For Y2HSe2I (Pmm2), the mean nearest-neighbour distance is to reach 2.545 Å, within 0.002 Å. The biaxial strain in the (010) plane needed for this is found with PBEsol calculations in VASP 6.6.1. Runs are available only at -3, -1.5, 0, +1.5 and +3 %.

The first run, at 0 %, gives 2.539 Å.

The result so far is too low. Since stretching a crystal usually moves its atoms apart, the next setting is +1.5 %. It gives 2.549 Å. The search ends without a match. 0 % and +1.5 % are adjacent settings, and their results bracket 2.545 Å. Neither is close enough. +1.5 % comes closest, at 2.549 Å. Between the two, a straight line crosses 2.545 Å at about +0.9 %.